The question is which biaxial strain in the (0001) plane gives Si3SnC2 (P3m1) a strain normal to the plane of 0.95 %, allowing a deviation of 0.10 %. I answer it with UPET 0.3.1, at the PET-OMat-S level. Only the settings -2.4, -1.2, +1.2 and +2.4 % are open to calculation.

A first calculation at -2.4 % yields 1.27 %. So far the result is too high. It is known that a crystal that is stretched in a plane usually gets thinner across it. This points me to +1.2 %, and that run gives -0.47 %.

A linear estimate from the last two runs puts the target near -1.7 %. I run at -1.2 %, the closest available setting, and get 0.55 %. No available setting meets the target. The neighbouring settings -2.4 % and -1.2 % give results on either side of 0.95 %, and neither is close enough. I report -2.4 % as the closest, with 1.27 %, and estimate by linear interpolation that the target would be reached at about -1.9 %.